The volume per atom of B2PN (Cmm2) as a function of pressure: work so far

At which pressure does B2PN (Cmm2) reach a volume per atom of 12.20 Å³, within 0.07 Å³? We settle this with GFN1-xTB calculations done in tblite 0.8.0. Only the settings 0, 1, 2, 3 and 4 GPa are available for runs.

Our first calculation was done at 0 GPa. It gives 12.74 Å³. Our current value was too high. Physics helps here: pressure lowers the volume per atom. That fixes the side of the next setting, 2 GPa, and the run there gave 11.84 Å³. From a linear estimate through the last two points, the target lies near 1.2 GPa. We ran the closest available setting, 1 GPa, and obtained 12.21 Å³. This result is inside the tolerance, so the search is complete.